The target is a lattice parameter a of 3.81 Å for Ta2NbAl12W (Pmmm), within 0.01 Å. I varied the pressure and calculated each setting with PET-MAD-S 1.6 in UPET 0.3.1. Any run would have to use one of 0, 5, 10 and 20 GPa.

I started at 0 GPa. That gives 3.83 Å.

The current value is too high. The relevant fact here is that pressure usually shortens the lattice parameters. Following it, the next setting is 5 GPa. That run gives 3.78 Å. The search ends without a match. The results for 0 GPa and 5 GPa bracket 3.81 Å, and there is no setting between these two. Still, neither is close enough. I would report 0 GPa, which gives 3.83 Å and is the closer of the two. A linear estimate puts the crossing at about 2.0 GPa.